At which pressure does the lattice parameter b of Zr2TiO6 (Immm) come to 4.902 Å, within 0.003 Å? We determine this with LDA in VASP. Calculations are possible at 0, 2.5, 5, 7.5 and 10 GPa and at no intermediate or further settings.

Our first run uses 10 GPa and returns 4.890 Å. The current result is too low. It is known that pressure usually shortens the lattice parameters. The search accordingly steps to 7.5 GPa, where the value becomes 4.903 Å. The result meets the target within the tolerance, and the search stops after two runs.